The target is an electron affinity of 5.22 eV within 0.10 eV. Candidates are 12 films that contain oxygen, calculated successively with PBE in CP2K. All crystal structures had been relaxed with PBEsol prior to these calculations.

The band gap of each candidate is known from earlier calculations, as listed below.

| candidate | crystal structure | film | band gap (eV) |
|---|---|---|---|
| HfCdO3(11-20) | R3c | 11.0 Å | 2.35 |
| MgAlInO4(11-20) | R3m | 8.2 Å | 1.93 |
| Li2ScInO4(100) | I-4m2 | 6.4 Å | 2.61 |
| ZrGeO4(100) | I-4m2 | 7.6 Å | 2.79 |
| Zn2GeO4(110) | I-42d | 12.6 Å | 2.06 |
| Ti2N2O(110) | Cmc2_1 | 15.4 Å | 2.06 |
| V2Cd2O7(110) | C2/m | 10.9 Å | 2.65 |
| GeO2(100) | P4_2/mnm | 8.8 Å | 2.05 |
| MgZn3Hg2O6(100) | C2 | 15.2 Å | 0.48 |
| TaNO(001) | P2_1/c | 10.2 Å | 1.88 |
| GaBSO2(010) | Ima2 | 9.0 Å | 1.10 |
| TaAlO4(010) | Pbcn | 5.6 Å | 4.50 |

Earlier results show that films that contain oxygen with a larger band gap mostly have a smaller electron affinity. The selection follows this trend.

We start with Ti2N2O(110), whose electron affinity comes out as 2.56 eV. Since the value lies below the target, we turn to MgZn3Hg2O6(100), whose band gap is smaller at 0.48 eV. It gives 5.34 eV. The result exceeds the target. Next is GaBSO2(010), with a larger band gap of 1.10 eV, which yields 5.15 eV. This crystal fulfils the requirement, and the search is complete after three runs.